For a set of 12 crystals that contain aluminium, the task is to find one with a maximum zone-centre phonon frequency without LO shift of 357.05 cm⁻¹, within 20.00 cm⁻¹. Candidates are calculated one by one with PET-MAD-S 1.6 in UPET. Values of bulk modulus from earlier calculations are collected for all candidates in the following table.

```
candidate,structure,bulk modulus (GPa)
Al3GaInAs5,R3m,64.3
Al4Ga2AsN5,Cm,167.2
AlGaIn4As6,P3m1,59.1
Al4As3P,Pmm2,70.4
HfTiAl4,F-43m,110.3
Sc3AlN4,Pm-3m,213.9
Al5Sb2As2P,R3m,61.4
Al2GaPN2,Cm,152.0
Li6Mg5Al,P3m1,29.5
AlB2PN2,I-4m2,206.9
Al2B4AsP5,Pmm2,121.2
Al6InSb5As2,Imm2,53.7
```

For crystals that contain aluminium, earlier results show that a higher bulk modulus mostly goes with a higher maximum zone-centre phonon frequency without LO shift, and the choice of candidates followed this trend. We start with AlB2PN2, which gives a maximum zone-centre phonon frequency without LO shift of 946.53 cm⁻¹. The result is above the target, so we choose a crystal with a lower bulk modulus, namely Li6Mg5Al (29.5 GPa). It gives 330.74 cm⁻¹. A straight line through the last two results suggests a bulk modulus near 37.1 GPa. Of those remaining, Al6InSb5As2 (53.7 GPa) is closest, and it gives 345.92 cm⁻¹. The search stopped here, since this crystal gives the required value within the tolerance.